### Tuning the transverse strain of LuZn3As2P (P-6m2) by strain along [0001] under uniaxial stress

This section searches for the strain along [0001] under uniaxial stress that brings the transverse strain of LuZn3As2P (P-6m2) to 0.12 %, within 0.01 %. All runs use PET-OMAD-S in UPET 0.3.1. The calculations are possible at -1, -0.5, +0.5 and +1 % and at no other setting.

The first run, at +1 %, gives −0.12 %.

The current value is too low, and a crystal that is stretched in one direction usually shrinks across it. The next setting is therefore +0.5 %. It returns −0.06 %.

We fit a straight line to the last two runs and find the target at roughly −1.00 %. Running at −1 %, the nearest available setting, gives 0.12 %.

The result falls within the tolerance, so no further run is needed.